# Screening films that contain oxygen for a target ionisation energy

Calculations with revPBE in GPAW 26.7.0 were run on one candidate at a time to find which of 11 films that contain oxygen had an ionisation energy of 4.602 eV, within 0.100 eV. Structural relaxation had been done earlier with PBEsol, and those structures were used as input. Values of band gap for each candidate, taken from earlier calculations, were as follows.

| candidate | crystal structure | film | band gap (eV) |
|---|---|---|---|
| Al2SiGeO7(010) | Cm | 11.8 Å | 3.07 |
| SiO2(100) | rutile | 14.7 Å | 4.69 |
| Zn2SeO(110) | – | 8 Å, O at the surface | 0.64 |
| Li2PdO2(010) | Immm | 7.6 Å | 1.05 |
| SiGeN2O(001) | P2_1 | 19.3 Å | 2.86 |
| Cu2O(111) | Pn-3m | 9.8 Å | 0.58 |
| Ba2SnO4(001) | I4/mmm | 19.9 Å | 2.47 |
| LaBiSe2O(100) | P4/nmm | 8.2 Å | 0.81 |
| TiO2(100) | P4_2/mnm | 9.2 Å | 2.37 |
| MgZn2O3(010) | Imm2 | 19.4 Å | 1.63 |
| ZrHfO4(010) | Pmmn | 3.6 Å | 3.69 |

Earlier results for films that contain oxygen showed that those with a larger band gap mostly had a higher ionisation energy. This guided the choice of candidates. The search began with Zn2SeO(110), whose ionisation energy came out as 5.276 eV. The value was too high. The search moved to a smaller band gap with Cu2O(111) (0.58 eV), which gave 4.598 eV. This crystal met the tolerance, and the search ended with it. In total, two runs were made.